A target mean nearest-neighbour distance among crystals that contain barium

Here we have 12 crystals that contain barium, and we want the one whose mean nearest-neighbour distance is 1.9906 Å, give or take 0.0300 Å. The mean nearest-neighbour distance of each candidate gets calculated with MACE-MPA-0 in MACE, one after the other.

The table gives the mean atomic mass for all the candidates, known beforehand.

<table>
<tr><th>candidate</th><th>mean atomic mass (u)</th></tr>
<tr><td>BaSrInBiSe6 (F-43m)</td><td>102.3</td></tr>
<tr><td>Ba2TaFeO6 (Fm-3m)</td><td>60.7</td></tr>
<tr><td>BaHf2O5 (C2/m)</td><td>71.8</td></tr>
<tr><td>BaSrHf2O6 (Fm-3m)</td><td>67.8</td></tr>
<tr><td>BaSrAl8 (C2/m)</td><td>44.1</td></tr>
<tr><td>Ba2SrV3O9 (P-3m1)</td><td>43.9</td></tr>
<tr><td>Ba4Ti3O10 (Cmce)</td><td>50.2</td></tr>
<tr><td>Ba3GeS4 (Pm-3m)</td><td>76.6</td></tr>
<tr><td>BaHfSe2 (R3m)</td><td>118.4</td></tr>
<tr><td>Ba2LaNbO6 (Amm2)</td><td>60.2</td></tr>
<tr><td>BaNb6O16 (Amm2)</td><td>41.3</td></tr>
<tr><td>BaSr3Hf4O12 (Im-3m)</td><td>65.3</td></tr>
</table>

Because earlier results for crystals that contain barium show a higher mean atomic mass mostly paired with a larger mean nearest-neighbour distance, the mean atomic mass guides which candidate to try.

We start with Ba2TaFeO6, whose mean nearest-neighbour distance comes out as 2.2037 Å. The value is too high. A crystal with a lower mean atomic mass is taken next, Ba4Ti3O10 (50.2 u), and gives 2.1436 Å. That is too high, so a crystal with a lower mean atomic mass comes next: BaNb6O16, with a mean atomic mass of 41.3 u. It gives 1.9935 Å. So the search ends at BaNb6O16, with 1.9935 Å, after three runs.